Locating the biaxial strain in the (100) plane at which Mg3ZnO4 (Pmmm) attains a given mean nearest-neighbour distance

Using SIESTA 5.4.2 with LDA, we determine the biaxial strain in the (100) plane at which the mean nearest-neighbour distance of Mg3ZnO4 (Pmmm) comes to 2.074 Å, allowing a tolerance of 0.001 Å. Runs are limited to -1, 0, +1 and +2 %, and no intermediate settings are available.

The initial calculation at 0 % yields 2.088 Å.
So far the value is too high. It is known that stretching a crystal usually moves its atoms apart. The search therefore moves to -1 %, which gives 2.074 Å.
The target value is thus reached within the tolerance, and the search ends at this point.